One of 15 crystals that contain bismuth is wanted whose elastic constant C11 is 51 GPa within 9 GPa. The elastic constant C11 comes from MACE-MPA-0 runs in MACE 0.3.16, one crystal per run.

The formation energy of each candidate is known from earlier calculations:

\begin{tabular}{lrr}
\hline
candidate & structure & formation energy (eV/atom) \\
\hline
ScAlBi2O6 & R-3 & -2.347 \\
In3BiO6 & R3 & -1.610 \\
Cr3Co3Bi2 & P-6m2 & 0.409 \\
Zn3BiAs2P & P-6m2 & 0.092 \\
NbSi2BiO8 & I-4m2 & -2.436 \\
YBiTeO2 & I4mm & -2.034 \\
KFe2BiAs & I4mm & -0.067 \\
GaBiO4 & P3\_121 & -1.189 \\
Th2BiIO2 & P4mm & -2.419 \\
Si2Bi2O7 & Fd-3m & -2.023 \\
CuAuSnBi & P3m1 & -0.052 \\
YMnBi2 & I4/mmm & -0.281 \\
BaLiBi & P-6m2 & -0.792 \\
HfCoBi & half-Heusler & -0.347 \\
TaSn2BiO6 & R-3 & -1.880 \\
\hline
\end{tabular}

In earlier results for crystals that contain bismuth, formation energies and elastic constants C11 mostly move in opposite directions: a higher formation energy, a lower elastic constant C11. The selection follows this trend.

HfCoBi comes first and gives 246 GPa.

Above the target. Next is Cr3Co3Bi2, whose formation energy is higher at 0.409 eV/atom, with a result of 52 GPa.

This is the crystal that was looked for. Total: two runs.